Which of 11 crystals that contain ruthenium has a density of states near the Fermi level of 0.34 states/eV per atom, within 0.03 states/eV per atom? The density of states near the Fermi level is calculated for one candidate at a time with PBEsol in VASP 6.6.1. Earlier calculations provide the mean nearest-neighbour distance for every candidate, as shown in the following table.

```
candidate           mean nearest-neighbour distance (Å)
CaZrRu2O6 (R32)                                   2.033
Ru3Si2 (P-3m1)                                    2.419
RuW (Pmma)                                        2.675
V3Ru (Cmcm)                                       2.528
BaCaRu2O6 (P4/mmm)                                2.111
NiPt2RuSi4 (Pm)                                   2.381
PtRu7 (Fmm2)                                      2.633
Ni3RuSi4 (Pm)                                     2.302
AlRuSb2O6 (C2/m)                                  1.939
PtRuW2 (Pmm2)                                     2.721
RhRu5 (C2/m)                                      2.638
```

Earlier results for crystals that contain ruthenium show that those with a larger mean nearest-neighbour distance mostly have a higher density of states near the Fermi level. The next candidate is chosen with this in mind.

The search begins with PtRuW2, which gives 0.75 states/eV per atom. The result is above the target. The search therefore moves to a crystal with a smaller mean nearest-neighbour distance, NiPt2RuSi4 (2.381 Å), which gives 0.36 states/eV per atom. With this result inside the tolerance, the crystal is identified, and the workflow stops after two runs.